Screening crystals that contain zirconium for a target effective electron mass

Among 8 crystals that contain zirconium, a crystal with an effective electron mass of 0.728 mₑ, within 0.050 mₑ, was sought. Candidates were calculated one after another with r2SCAN in the unnamed plane-wave code. Relaxation of the crystal structures had been carried out beforehand with PBE. Earlier calculations had provided the band gap for every candidate. These values are given in the following table.

| candidate | structure | band gap (eV) |
|---|---|---|
| Zr3Hf3N8 | Imm2 | 1.1 |
| ZrWO5 | I4mm | 1.8 |
| Zr3HfO8 | P1 | 4.2 |
| ZrTi2Pb3O9 | P4mm | 2.2 |
| Ba4ZrHfPb2O12 | P4/mmm | 0.6 |
| ZrHfTi2O8 | C222 | 2.6 |
| ZrHf3O8 | P1 | 4.4 |
| ZrHfGe2O8 | Cm | 4.0 |

Among crystals that contain zirconium, earlier results had shown that a larger band gap was mostly accompanied by a larger effective electron mass. I used this to choose the next candidate.

The search began with Zr3Hf3N8, which gave 0.297 mₑ. As the result lay below the target, ZrTi2Pb3O9 was taken next for its larger band gap of 2.2 eV, and it gave 1.028 mₑ. A straight line through the last two results gave about 1.7 eV for the band gap at the target. The candidate left closest to this was ZrWO5, at 1.8 eV, and it gave 0.476 mₑ. No candidate was found to meet the requirement. From the computed values and the search rule, the band gap of the wanted crystal was expected to lie between 1.8 eV and 2.2 eV. None of the candidates not yet calculated fell there. The best result remained 0.476 mₑ, obtained for ZrWO5, after three runs in total.